We sought the crystal among 11 crystals of space group Cmc2_1 whose density is 4.7 g/cm³, within 0.3 g/cm³. The density was calculated for one candidate at a time with PET-OMAD-S in UPET 0.3.1.

The following table lists the mean atomic mass, which is known for every candidate.

\begin{tabular}{lr}
\hline
candidate & mean atomic mass (u) \\
\hline
RbKS3 & 44.15 \\
In3P2N & 70.07 \\
B3P2N & 18.06 \\
WP2 & 81.93 \\
NaSi2N3 & 20.20 \\
Ga3P2N & 47.52 \\
Al2GaAs3 & 58.08 \\
Al3P2N & 26.15 \\
GeSnSe2 & 87.32 \\
Pt4Si3Ge & 117.15 \\
Cu2SiO3 & 33.86 \\
\hline
\end{tabular}

In earlier results for crystals of space group Cmc2_1, crystals whose mean atomic mass is higher mostly have a higher density. We rely on this trend when selecting candidates. We started with Al3P2N, which gave 2.7 g/cm³. The last result fell short of the target. We therefore moved to a higher mean atomic mass and calculated Ga3P2N (47.52 u), obtaining 4.7 g/cm³. It is therefore the crystal that was looked for. The search required two runs.